For ZrHf2V (Imm2), which biaxial strain in the (001) plane gives a net spin moment per atom of 0.396 μB within 0.005 μB? Calculations with PBE in GPAW 26.7.0 answer this. Results can be obtained only for -1, -0.5, 0, +0.5 and +1 %.

The first run is at 0 %. It gives 0.436 μB. Above target. We try -0.5 % to learn which way to move. It gives 0.410 μB. A straight line through the last two runs reaches the target at about -0.77 %. The nearest available setting is -1 %. It gives 0.385 μB. No setting meets the tolerance. The target 0.396 μB lies between the results for -1 % and -0.5 %, two neighbouring settings. Neither is close enough. The nearest is -1 %, with 0.385 μB. A straight line between the two results reaches the target at about -0.78 %.

The runs above are summarized in the table below, oldest first.

```
strain (%),net moment per atom (μB)
0,0.436
-0.5,0.410
-1,0.385
```